**Picking a crystal from crystals with the zinc-blende structure by its density**

Which of these 8 crystals with the zinc-blende structure has a density of 4.78 g/cm³, within 0.08 g/cm³? I calculated the density with revPBE+D3(BJ) in SIESTA 5.4.2, one candidate at a time. This table gives the mean atomic mass of each candidate, known before the search.

\begin{tabular}{lr}
\hline
candidate & mean atomic mass (u) \\
\hline
CdTe & 120.00 \\
InAs & 94.87 \\
CdSe & 95.69 \\
InSb & 118.29 \\
InP & 72.90 \\
AlP & 28.98 \\
CdS & 72.23 \\
AlAs & 50.95 \\
\hline
\end{tabular}

The choice follows a trend seen earlier among crystals with the zinc-blende structure, where a higher mean atomic mass mostly goes with a higher density. The search starts at AlP, whose density is 2.41 g/cm³. Below the target, so I went to a higher mean atomic mass. InAs (94.87 u) gives 5.50 g/cm³. A straight line through the last two results puts the target at a mean atomic mass of about 79.52 u. The nearest candidate left is InP (72.90 u), and it gives 4.73 g/cm³. This crystal is the match, and the search is finished after three runs.